Determination of the biaxial strain in the (110) plane that sets the density of Sn5Te3SeS (I4mm)

To find the biaxial strain in the (110) plane giving Sn5Te3SeS (I4mm) a density of 5.82 g/cm³ (tolerance 0.01 g/cm³), a series of CHGNet 0.3.0 calculations was run in the chgnet package. Settings other than 0, +1, +2 and +3 % cannot be run.

Run 1 at 0 % gives 5.84 g/cm³. The last value is too high. Because stretching a crystal usually lowers its density, the search moves to +2 %. The result there is 5.73 g/cm³. Between 0 % and +2 % the result crosses the target, so +1 % is chosen next, giving 5.79 g/cm³. The search ends without a match. Between the adjacent settings 0 % and +1 % the result crosses the target of 5.82 g/cm³, yet both results lie outside the tolerance. Best result: 5.84 g/cm³, at 0 %. Estimated setting for 5.82 g/cm³ by linear interpolation: about +0.4 %.